### A computational search of crystals that contain scandium for a specified maximum zone-centre phonon frequency without LO shift

The maximum zone-centre phonon frequency without LO shift is to be calculated, candidate by candidate, for 12 crystals that contain scandium until one matches 250.9 cm⁻¹ within 10.0 cm⁻¹. All runs use PBE+D3(BJ) in VASP 6.6.1.

Below, each candidate is given with its bulk modulus from prior calculations.

| candidate | bulk modulus (GPa) |
|---|---|
| Sc2Te2Se (R3m) | 35.54 |
| ScGaO3 (P3m1) | 90.97 |
| ScI3 (P-31m) | 13.48 |
| Sc2Se3 (R-3m) | 39.22 |
| ScBiTe2S (R3m) | 44.87 |
| ScNbP2I2 (Pm) | 22.65 |
| Sc2Zn2S5 (P-3m1) | 56.11 |
| ScNbP2Cl2 (Pm) | 82.66 |
| ScAgCl4 (P2/m) | 16.90 |
| ScSbSe3 (R3m) | 40.48 |
| ScInO3 (P3m1) | 104.68 |
| Sc2TeSe2 (R3m) | 37.82 |

Guided by earlier results for crystals that contain scandium, in which the maximum zone-centre phonon frequency without LO shift is mostly higher where the bulk modulus is higher, the search proceeds accordingly.

1. Starting with Sc2TeSe2, we obtain a maximum zone-centre phonon frequency without LO shift of 279.0 cm⁻¹.
2. Too high: the next candidate needs a lower bulk modulus. Sc2Te2Se, at 35.54 GPa, yields 262.9 cm⁻¹.
3. The value is too high. Next comes ScNbP2I2, with a lower bulk modulus of 22.65 GPa, giving 406.1 cm⁻¹.
4. ScNbP2I2 departs from the rule of thumb, as its result lies further from the target. Factors beyond bulk modulus play a role. To lower the result, the search moves to a lower bulk modulus with ScI3 (13.48 GPa), which gives 252.6 cm⁻¹.

This crystal meets the target of 250.9 cm⁻¹ within the tolerance, so the search stops here.